We have 10 crystals of space group P4/mmm that contain nitrogen and want one whose density is 6.5 g/cm³, plus or minus 0.4 g/cm³. One candidate at a time, we calculate it with PBE in CP2K. Here's the mean atomic mass of each candidate, known before we start.

| candidate | mean atomic mass (u) |
|---|---|
| NbWCN | 75.69 |
| Ca3BN3 | 24.72 |
| Na4BN2Cl | 20.78 |
| Ti2PN | 35.18 |
| TiCrN2 | 31.97 |
| HfGeN2 | 69.78 |
| HfRuN2 | 76.89 |
| TiMoN2 | 42.96 |
| Mn3NiN | 47.50 |
| TiWN2 | 64.93 |

Earlier results for crystals of space group P4/mmm that contain nitrogen show that those with a higher mean atomic mass mostly have a higher density. That gives us a way to choose the next candidate. Let's begin with HfGeN2. Its density is 9.7 g/cm³. The value is above the target, so we move to Mn3NiN, with its lower mean atomic mass of 47.50 u. It gives 7.3 g/cm³. If we draw a straight line through the last two points, the target sits at a mean atomic mass near 40.07 u. The closest remaining candidate is TiMoN2, at 42.96 u, which gives 7.2 g/cm³. Since that's too high, we look for a lower mean atomic mass. For Ti2PN the mean atomic mass is 35.18 u, and the result is 4.6 g/cm³. Think of it as an interval on the number line, from 35.18 u to 42.96 u. That's where the mean atomic mass ought to be, given the results and the rule behind the search. Every untried candidate lies outside it. The nearest point we actually reached is TiMoN2, at 7.2 g/cm³, so the search ends there.